I want to find the biaxial strain in the (001) plane at which InSe (C2/m) has a band gap of 1.16 eV, to within 0.02 eV. The runs use HSE06@PBE in GPAW. The crystal structures had been relaxed with PBE+D3(BJ) before these calculations. Runs are possible only at the following settings: -1.5, -1, -0.5 and 0 %.

At 0 % the result is 1.07 eV. Only one direction is open now. The first run used the setting at the edge of the range and fell short, so the next run uses -0.5 %. Its result is 1.17 eV. That is close enough to the target of 1.16 eV, and the search stops after two runs.